The task is to find the biaxial strain in the (001) plane that brings the maximum zone-centre phonon frequency without LO shift of In3As2P (Pmm2) to 314.24 cm⁻¹. A deviation of up to 0.70 cm⁻¹ is accepted. We use r2SCAN in the unnamed code. Only the settings -2, -1, 0, +1 and +2 % are available for runs.

The first run, at 0 %, gives 321.43 cm⁻¹.

This value is too high. With only one run, the direction is open. A second run at +1 % gives 318.01 cm⁻¹.

The last two runs define a straight line. It meets the target near +2.1 %. The nearest setting we can use is +2 %, which gives 314.52 cm⁻¹.

This is close enough to the target of 314.24 cm⁻¹. The search stops here.

The following table gives every run, in the order of calculation.

| strain (%) | max. phonon at Γ, no LO shift (cm⁻¹) |
|---|---|
| 0 | 321.43 |
| 1 | 318.01 |
| 2 | 314.52 |